Matching a wanted density within crystals that contain phosphorus

The question is which of 16 crystals that contain phosphorus has a density of 4.3 g/cm³. A tolerance of 0.2 g/cm³ is allowed. Each candidate is calculated one at a time with r2SCAN in VASP.

For every candidate, the mean atomic mass is already known. It is listed below.

```
candidate,mean atomic mass (u)
MgGeAsP (P-4),50.71
AlP (zinc blende),28.98
Ta2Nb4AsP5 (Cm),80.28
CdHgP4 (F222),72.82
Ba3AsPS8 (P3m1),59.57
Sr4Bi2PN (Amm2),101.68
AlIn4P5 (R3m),64.11
Al3InP4 (I-42m),39.96
AlB3PN3 (Cm),16.55
FePO4 (Cmcm),25.14
InB2SbP2 (P3m1),53.36
Na2PC2N (Pmm2),19.16
Nb2PC (P6_3/mmc),57.20
Al4BiP3 (Amm2),51.23
Ta2AsPO10 (C2),44.84
In4BiSbP2 (Pmm2),106.50
```

We limit the rule to crystals that contain phosphorus. For these, earlier results show that a higher mean atomic mass mostly means a higher density. The next candidate is chosen accordingly.

We start with MgGeAsP. The result is 3.6 g/cm³. Too low. The next candidate needs a higher mean atomic mass. We take Ba3AsPS8, at 59.57 u. The result is 3.7 g/cm³. The value is too low. We choose CdHgP4, whose mean atomic mass is higher, at 72.82 u. It returns 5.4 g/cm³. Draw a straight line through the last two points. It meets the target near a mean atomic mass of 64.25 u. AlIn4P5 is closest, at 64.11 u, and yields 4.3 g/cm³. Target reached: AlIn4P5 gives 4.3 g/cm³. In total, four runs were made.